**Selecting a crystal from crystals of space group Cc by its volume per atom**

To find which of 14 crystals of space group Cc reaches a volume per atom of 15.836 Å³ within 0.600 Å³, the candidates are calculated in turn with r2SCAN in VASP.

The following table gives the mean atomic mass of every candidate, which is known in advance.

```json
[
  {"candidate": "MgZnSiGeO6", "mean atomic mass (u)": 28.64},
  {"candidate": "Ga2Se3", "mean atomic mass (u)": 75.27},
  {"candidate": "Al3GaP4", "mean atomic mass (u)": 34.32},
  {"candidate": "ZrSiN2O", "mean atomic mass (u)": 32.66},
  {"candidate": "YNbMn2O6", "mean atomic mass (u)": 38.77},
  {"candidate": "Ti2N2O", "mean atomic mass (u)": 27.95},
  {"candidate": "GeO2", "mean atomic mass (u)": 34.88},
  {"candidate": "Na4PbO3", "mean atomic mass (u)": 43.39},
  {"candidate": "WMoN2", "mean atomic mass (u)": 76.95},
  {"candidate": "GaIn2AsP2", "mean atomic mass (u)": 72.71},
  {"candidate": "Na4SnO3", "mean atomic mass (u)": 32.33},
  {"candidate": "Na4GeO3", "mean atomic mass (u)": 26.57},
  {"candidate": "CdSiAsP", "mean atomic mass (u)": 61.60},
  {"candidate": "InAuSn3", "mean atomic mass (u)": 133.58}
]
```

In earlier results for crystals of space group Cc, the volume per atom mostly rises with the mean atomic mass, so that a higher mean atomic mass goes with a larger volume per atom. The candidates are chosen accordingly. The first crystal to be calculated is Na4PbO3, and the result is 17.067 Å³. The result is above the target. The search therefore moves to a crystal with a lower mean atomic mass, GeO2 (34.88 u), which gives 16.178 Å³. The search is complete after two runs, because this crystal matches the target within the tolerance.